## The biaxial strain in the plane normal to [001] that gives BAs (zinc blende) a chosen pressure

For BAs (zinc blende), the pressure depends on biaxial strain in the plane normal to [001]. The aim is a value of -3.93 GPa, within 0.40 GPa. The calculations are done with PBEsol in the unnamed code. The settings at which a calculation may be performed are restricted to -1, +1.5, +2 and +3 %.

The search begins at +3 %. There the value is -5.58 GPa. So far the result was too low. It is known that stretching a crystal lowers the pressure in it. That pointed to +2 % as the next setting. The run gave -3.86 GPa.

This result is within the tolerance. In total the search used two runs. For exactly -3.93 GPa, interpolation between the runs gives about +2.041 %.